The aim was to identify the biaxial strain in its plane at which Sn4Te4Se3S (single layer) has a film height of 3.40 Å, within 0.01 Å. To this end, PBE calculations were carried out with GPAW. No runs are possible at settings other than -1, 0, +1 and +2 %.

A value of 3.42 Å resulted from the initial run at 0 %.
The value was too high. To establish the direction of the change, a further run was carried out at +1 %, which gave 3.39 Å.
The target of 3.40 Å is thus met within the tolerance, and the search was concluded after two runs.
Exactly 3.40 Å would be reached at approximately +0.67 %, as estimated by interpolation between the runs.